The goal: among 11 crystals that contain sulfur, find a band gap of 1.810 eV. Within 0.200 eV is fine. The band gap comes from PBEsol, run in GPAW, candidate by candidate. The geometries here were relaxed with HSE06 first. These calculations used them as they were.

What we know going in is the mean atomic mass of every candidate:

| candidate | structure | mean atomic mass (u) |
|---|---|---|
| SnS2 | Fd-3m | 60.94 |
| BaTiS4 | C2/c | 52.24 |
| Ga2In2Te5S | Cm | 103.91 |
| Cd5HgSe2S4 | P3m1 | 87.40 |
| BeS | P4_2/mnm | 20.54 |
| Be4SO3 | Imma | 14.51 |
| ZnS | wurtzite | 48.72 |
| MgCu2SiS4 | Pmn2_1 | 38.47 |
| GaBiSO6 | P312 | 45.20 |
| Be8S7O | Imm2 | 19.53 |
| ZnS | P3m1 | 48.72 |

Here is a useful trend. Among crystals that contain sulfur, when the mean atomic mass is higher, the band gap is mostly smaller. Earlier results show this. We follow it.

1. For SnS2, the band gap is 1.222 eV. That's our starting point.
2. That's below the target. We go for a lower mean atomic mass: ZnS (wurtzite), with 48.72 u. Result: 1.983 eV.

That matches 1.810 eV. This is the one. It took two runs.